# A crystal of specified band gap from crystals that contain sodium

r2SCAN calculations in GPAW 26.7.0, one candidate at a time, seek a band gap of 2.866 eV (within 0.100 eV) among 10 crystals that contain sodium. For each candidate, the mean nearest-neighbour distance from earlier calculations is as follows.

```
candidate   structure  mean nearest-neighbour distance (Å)
Na2S3          Cmc2_1                               2.4183
KNaMnCl6         P312                               2.4311
NaTi2BiO6        P4mm                               1.9505
NaN3             C2/m                               1.4909
Na3BSeS2         C2/c                               2.2742
KNaAl2Ge2        P4mm                               2.8161
Na4Mg4SbP3         Cm                               2.6830
Na3ClO          Pm-3m                               2.4243
Na2PdH4        I4/mmm                               1.8778
NaN3           P4/mmm                               1.5468
```

The choice is guided by earlier results for crystals that contain sodium: where the mean nearest-neighbour distance is larger, the band gap is mostly smaller.

The first candidate is KNaMnCl6, with a band gap of 1.742 eV.

This is too low, so a crystal with a smaller mean nearest-neighbour distance comes next: NaTi2BiO6, with 1.9505 Å. It gives 2.799 eV.

With the result inside the tolerance of the target, this crystal is the one sought. The search took two runs.